We look for the biaxial strain in the (0001) plane that brings the mean nearest-neighbour distance of HfTe2 (CdI2 type) to 2.8849 Å within 0.0010 Å, calculating with PBE+D3(BJ) in GPAW. The possible settings for a run are limited to 0, +1.2, +2.4 and +3.6 %, so the answer has to be found among these values.

At 0 %, the starting point, the calculation gives 2.8691 Å. Because stretching a crystal usually moves its atoms apart, a result that is too low tells us which side to search next. The protocol takes +1.2 % and obtains 2.8771 Å.

Assuming a straight-line dependence through the last two runs, the target would be met at about +2.4 %. At +2.4 %, the nearest available setting, the result is 2.8851 Å. The result lies close enough to the target of 2.8849 Å, and the search stops after three runs.